A target Debye temperature among crystals that contain barium

Target: a Debye temperature of 469 K, within 7 K. Candidates: 11 crystals that contain barium. Each is calculated in turn with MACE-MPA-0 in MACE.

Known values of the volume per atom, from earlier calculations:

| candidate | structure | volume per atom (Å³) |
|---|---|---|
| Ba2ZrTiO6 | P4/mmm | 14.24 |
| Ba3HfSn2O9 | Cmmm | 14.71 |
| BaH2 | Pnma | 18.34 |
| Ba3Ga2O6 | I4/mmm | 16.08 |
| Ba2TiRuO6 | Amm2 | 13.41 |
| BaPt4Si4 | I4/m | 18.94 |
| BaSrHf2O6 | Pmm2 | 14.52 |
| Ba4BiSb2AsO12 | I4/mmm | 15.46 |
| Ba3HfNb2O9 | P4/mmm | 14.52 |
| Ba2HfNbO6 | Fm-3m | 14.66 |
| BaNb2O6 | P-31m | 16.35 |

For crystals that contain barium, earlier results link a larger volume per atom to a lower Debye temperature in most cases, which helps pick the next candidate. The first candidate is BaPt4Si4, with a Debye temperature of 301 K. That is too low, so the next candidate has a smaller volume per atom: Ba4BiSb2AsO12, at 15.46 Å³. It gives 396 K. Too low. Next comes Ba2ZrTiO6, with a smaller volume per atom of 14.24 Å³. Result: 535 K. By a straight line through the two latest results, the target lies near a volume per atom of 14.82 Å³. Ba3HfSn2O9, at 14.71 Å³, is nearest and gives 464 K. This crystal meets the target of 469 K, and the search ends after four runs.